Finding the share of As replaced by P that gives AlGa3SbAs3 (Pmm2) the right formation energy

At what share of As replaced by P does AlGa3SbAs3 (Pmm2) arrive at a formation energy of −0.3353 eV/atom, give or take 0.0030 eV/atom? The search below answers this with PBEsol calculations in the unnamed plane-wave code. Runs are available at 0, 33.3, 66.7 and 100 % and at no other settings.

To begin with, a run at 33.3 % gives −0.2890 eV/atom. Since the value is too high and the direction is not yet known, a second run is made at 0 %. It yields −0.2745 eV/atom.

Since the last step led in the wrong direction, the next calculation goes to the opposite side, at 66.7 %, and yields −0.3038 eV/atom. Heading the right way but not yet far enough, the search pushes on to 100 %, where the result is −0.3341 eV/atom. The result sits close enough to the target to count as a hit, and the search finishes after four runs.